The question is which of 12 crystals that contain silicon has a mean nearest-neighbour distance of 2.3900 Å, within 0.0300 Å. I calculated the mean nearest-neighbour distance with SevenNet-l3i5 in SevenNet, one candidate at a time. Here are the candidates with their known mean atomic mass:

```
candidate        structure  mean atomic mass (u)
CoNi4Si10           I4/mmm                    38
ScAlSiO               R-3m                    29
ZrVW2Si4                Pm                    78
WMoSi3Ge              P4mm                    73
HgPtSi        half-Heusler                   141
TiSi3O8               P3m1                    22
Si5Sn                 P3m1                    43
SiGeSnN4        I2_12_12_1                    39
FeNi3Si4                R3                    43
SiSn           zinc blende                    73
ZrHfCoNi3Si4            P2                    62
Hf2SiGeO8             Immm                    49
```

Among crystals that contain silicon, the earlier data show mean atomic mass and mean nearest-neighbour distance mostly rising together: a higher mean atomic mass usually means a larger mean nearest-neighbour distance. The choice of candidates follows that. The first candidate is SiGeSnN4, and its mean nearest-neighbour distance comes out at 1.8170 Å. Too low. Moving to a higher mean atomic mass, the next candidate is WMoSi3Ge (73 u), which gives 2.6182 Å. A straight-line fit to the last two points suggests a mean atomic mass of about 63 u. That makes ZrHfCoNi3Si4 (62 u) the best remaining pick, and it comes out at 2.3794 Å. It's within the tolerance, so this is the one. Total: three runs.